### Finding the strain along [100] under uniaxial stress that gives Al2Ga3InSb6 (Cm) a chosen volume per atom

This section determines the strain along [100] under uniaxial stress that brings the volume per atom of Al2Ga3InSb6 (Cm) to 25.06 Å³ within 0.02 Å³. The calculations use PET-OMat-S in UPET. The calculations cover only the settings -1.6, -0.8, 0, +0.8 and +1.6 %.

The search opens with a run at 0 %. It yields 24.86 Å³.

The value so far is too low. Since stretching a crystal usually gives it more volume, the next run moves to +1.6 %, which gives 25.05 Å³. The result is close enough to the target of 25.06 Å³, so no further run is needed.